Pressure as a means of setting the lattice parameter a of TaSbO5 (I4mm)

The aim is to identify the pressure for which TaSbO5 (I4mm) exhibits a lattice parameter a of 5.293 Å within 0.002 Å. The calculations employ PBE as implemented in GPAW. Calculations could be carried out only at 0, 1.5, 3, 4.5 and 6 GPa.

An initial calculation at 0 GPa yields 5.323 Å. The current value is too high. As pressure usually shortens the lattice parameters, the appropriate next setting is 3 GPa, for which the calculation returned 5.306 Å. The last step went in the right direction but not far enough, so the next run is made further on, at 4.5 GPa. It gives 5.299 Å. A linear estimate from the last two runs gives about 5.8 GPa. The nearest setting that can be used is 6 GPa, yielding 5.293 Å. The value thus meets the target of 5.293 Å within the stated tolerance, and the search ends here after four runs.

A summary of all runs, arranged in the order in which they were made, is provided below.

```
pressure (GPa)  a (Å)
0               5.323
3               5.306
4.5             5.299
6               5.293
```